**Strain along [100] under uniaxial stress required for a target volume per atom in Ti2NiSe2S2 (Cm)**

Calculations with PBEsol, carried out in VASP, were used to determine the strain along [100] under uniaxial stress at which the volume per atom of Ti2NiSe2S2 (Cm) equals 16.26 Å³ within 0.01 Å³. Results exist for the settings -3, -2, -1 and 0 % only. Intermediate settings were not computed.

The search begins at 0 %, where the result is 16.43 Å³. As stretching a crystal usually gives it more volume, and the value obtained so far was too high, the search continued with −1 %. The result was 16.35 Å³. A straight line through the last two runs reaches the target at about −2.1 %. The nearest available setting is −2 %, which gives 16.28 Å³. The last step moved in the right direction but not far enough. The next run, at −3 %, gives 16.21 Å³. The closest result, 16.28 Å³, was obtained with −2 %, but it is not within the tolerance. Neither is the result of the neighbouring setting. The two settings, −3 % and −2 %, give values on either side of 16.26 Å³, and a linear estimate places the target at approximately −2.3 %.